## Screening crystals of space group P3m1 by mean nearest-neighbour distance

We want to find, among 11 crystals of space group P3m1, a crystal whose mean nearest-neighbour distance is 2.6643 Å, allowing 0.0300 Å. The mean nearest-neighbour distance is calculated for one candidate after another with PET-MAD-S 1.6 in UPET.

We already know the mean atomic mass of all candidates, as follows.

```
candidate     mean atomic mass (u)
GaAuS2                       82.70
Cd3HgTe2S2                  107.14
Al3P2N                       26.15
SiSnC2                       42.70
Y3ScIn4B4N12                 40.93
TiWCN                        64.43
MgZnHgTe3                   112.18
LuMgCuAs2                    82.53
GaIn5Sb6                    114.53
Al2Ga2Sb3As                  79.20
SiGeSn                       73.14
```

In earlier results for crystals of space group P3m1, the mean atomic mass and the mean nearest-neighbour distance mostly rise together: a higher mean atomic mass tends to come with a larger mean nearest-neighbour distance. This informs which candidate we take.

We start with GaIn5Sb6, which gives 2.7859 Å.

The result exceeds the target. Next comes Cd3HgTe2S2, with a lower mean atomic mass of 107.14 u, and it gives 2.6283 Å.

The straight line through the two most recent results meets the target at a mean atomic mass near 108.83 u. So MgZnHgTe3 is next, at 112.18 u, and it gives 2.7348 Å.

Let us take stock. The results so far, read together with the guiding rule, place the wanted mean atomic mass between 107.14 u and 112.18 u, with 2.6643 Å as the aim. No candidate we have not yet tried falls inside that window, so the search stops here. The nearest we came was 2.6283 Å, for Cd3HgTe2S2.